Target density of states near the Fermi level of Nb (bcc): scan over pressure

At which pressure does the density of states near the Fermi level of Nb (bcc) come to 1.49 states/eV per atom, within 0.01 states/eV per atom? Runs with PBE in CP2K were made to find out. The set of settings was fixed in advance at 0, 4, 8 and 16 GPa, so runs could be made at these values only.

The first run, at 16 GPa, gave 1.43 states/eV per atom. With the first run already at the end of the available settings and its result too low, only one side was left to search. The run at 8 GPa followed and gave 1.49 states/eV per atom. This was close enough to 1.49 states/eV per atom, and the search was closed after two runs.